**The pressure that gives HgSe (zinc blende) a chosen mean nearest-neighbour distance**

At which pressure does the mean nearest-neighbour distance of HgSe (zinc blende) reach 2.6266 Å? A deviation of 0.0050 Å is allowed. The runs use PBE+D4 in CP2K 2026.2. The settings at which a calculation may be performed are restricted to 0, 2, 4, 6 and 8 GPa.

The search begins at 0 GPa. There the value is 2.6854 Å. So far the result was too high. It is known that pressure usually brings the atoms closer together. That pointed to 2 GPa as the next setting. The run gave 2.6520 Å. The last two runs give a straight line. That line hits the target at roughly 3.5 GPa. So the next run is at 4 GPa. It yields 2.6241 Å. This result is within the tolerance. In total the search used three runs.

Below is a summary of all runs. They follow the order in which they were carried out.

| pressure (GPa) | mean nearest-neighbour distance (Å) |
|---|---|
| 0 | 2.6854 |
| 2 | 2.6520 |
| 4 | 2.6241 |